# A screen of crystals that contain aluminium by formation energy

This part of the data set asks which of 10 crystals that contain aluminium has a formation energy of −0.2937 eV/atom, within 0.0400 eV/atom. The formation energy is calculated for one candidate at a time with PBE in VASP. The following table collects the mean nearest-neighbour distance of the candidates, as found in earlier calculations.

```
candidate     structure  mean nearest-neighbour distance (Å)
Al6GaSbAs6         Imm2                                 2.50
Al2CuRu            P4mm                                 2.57
AlIn5Sb4As2        P3m1                                 2.74
Al3Ag        Cu3Au type                                 2.88
LaAlInAu3          P2/m                                 2.84
Ti8VAlC3N3         P3m1                                 2.20
Al2GaInP4         P-42m                                 2.41
Al2AsP             P3m1                                 2.41
Nb6AlIn            Pm-3                                 2.64
AlN            P6_3/mmc                                 1.91
```

For crystals that contain aluminium, the mean nearest-neighbour distance and the formation energy have mostly risen together in earlier results. Those with a larger mean nearest-neighbour distance tend to have a higher formation energy, and this guides the choice.

For the first candidate, Al3Ag, the calculation gives 0.0347 eV/atom.

The last result is too high, so a crystal with a smaller mean nearest-neighbour distance is next: Nb6AlIn, whose mean nearest-neighbour distance is 2.64 Å. It gives −0.0812 eV/atom.

Drawing a straight line through the last two points gives a mean nearest-neighbour distance of roughly 2.20 Å for the target, and the nearest remaining candidate, Ti8VAlC3N3 (2.20 Å), yields −1.0632 eV/atom.

By a linear estimate from the last two results, the target corresponds to a mean nearest-neighbour distance near 2.54 Å. The closest remaining candidate is Al2CuRu (2.57 Å), which yields −0.4929 eV/atom.

The closest result in this search was −0.4929 eV/atom, for Al2CuRu. According to the results and the rule used to choose candidates, the wanted crystal would need a mean nearest-neighbour distance between 2.57 Å and 2.64 Å. Among the candidates not yet tried, none lies in that range, so the search closes without a match.